**Search among gallium-doped crystals for a set substitution energy**

Using the unnamed code with PBEsol, candidates among 11 gallium-doped crystals are calculated one by one until one has a substitution energy of 5.713 eV, within 0.100 eV. Known change in volume per atom values for the candidates, from earlier calculations:

```
candidate,crystal structure,defect,change in volume (%)
MgSe,wurtzite,"Ga-doped, cell of 48 atoms",0.3
TiAlCu2,Heusler,"Ga-doped, cell of 32 atoms",-0.1
MgCu3Se2S2,P3m1,"Ga-doped, cell of 32 atoms",-0.8
Nb3Sn,Pm-3n,"Ga-doped, cell of 32 atoms",-0.9
CdSnSb2,R3m,"Ga-doped, cell of 28 atoms",-1.6
Mn3Al10,P6_3/mmc,"Ga-doped, cell of 26 atoms",0.0
In2O3,R-3c,"Ga-doped, cell of 30 atoms",-2.1
ZnInAsSe,R3m,"Ga-doped, cell of 28 atoms",1.4
Mg2TiGeO6,R3,"Ga-doped, cell of 40 atoms",0.6
NbAlRu2,Heusler,"Ga-doped, cell of 32 atoms",0.0
YScSi2O7,C2,"Ga-doped, cell of 33 atoms",2.0
```

Choice of candidate uses a trend from earlier results: among gallium-doped crystals, those with a larger change in volume per atom mostly have a higher substitution energy.

The first calculation, for Ga-doped Mg2TiGeO6, gives 1.914 eV. The result is below target. Next comes Ga-doped YScSi2O7, whose change in volume per atom is larger at 2.0 %, and it gives 5.714 eV. Close enough to 5.713 eV, so this crystal is the answer. Stopped after two runs.